Which of 11 crystals that contain oxygen has a density of 4.294 g/cm³, within 0.100 g/cm³? To answer this, candidates are calculated one after another using WC in SIESTA. The table below lists the known mean atomic mass of each candidate.

| candidate | structure | mean atomic mass (u) |
|---|---|---|
| La2PtO4 | I4/mmm | 77 |
| GeO2 | P3_121 | 35 |
| MgZnCd2O4 | P-4m2 | 47 |
| Mg3SeO2 | P-3m1 | 31 |
| MgSn3O4 | P2_1/m | 56 |
| Sc2O3 | C2/m | 28 |
| Ga2InCu3O6 | C2/m | 45 |
| CrW2MoO12 | Pmm2 | 44 |
| MgHgSi2S5O | P1 | 46 |
| Na2TiCrO6 | P4/mmm | 24 |
| VPO5 | C2/c | 23 |

In earlier work on crystals that contain oxygen, those with a higher mean atomic mass were mostly found to have a higher density. Candidates are picked with this in mind.

Starting with Ga2InCu3O6 gives a density of 6.280 g/cm³.

This is too high, so a crystal with a lower mean atomic mass comes next: Na2TiCrO6, whose mean atomic mass is 24 u. It gives 3.788 g/cm³.

Drawing a straight line through the two latest results gives a mean atomic mass of about 28 u. Sc2O3, with 28 u, is the nearest of those remaining and gives 3.847 g/cm³.

The value falls short of the target, so the next candidate should have a higher mean atomic mass. Mg3SeO2, at 31 u, gives 3.906 g/cm³.

With the value below the target, a candidate with a higher mean atomic mass is needed, and GeO2 (35 u) gives 4.346 g/cm³.

This meets the target of 4.294 g/cm³ to within tolerance, and the search among the crystals ends.